At which biaxial strain in the (001) plane does the band gap of NaPF6 (Fm-3m) come to 6.795 eV, within 0.010 eV? I settle this with vdW-DF-C09 calculations in SIESTA 5.4.2. The protocol allows runs at 0, +1.5, +3 and +4.5 % and at no other settings.

I begin with a run at 0 % and obtain 7.083 eV. I began at the extreme setting of the range. That result was above the target, which leaves only the settings on one side. With +1.5 % I get 6.973 eV. The linear estimate from the last two runs is about +3.9 %. The closest setting is +4.5 %. It gives 6.793 eV. This is within the tolerance, so I stop here.

The table below lists all runs described above, in the order in which I made them.

| strain (%) | band gap (eV) |
|---|---|
| 0 | 7.083 |
| 1.5 | 6.973 |
| 4.5 | 6.793 |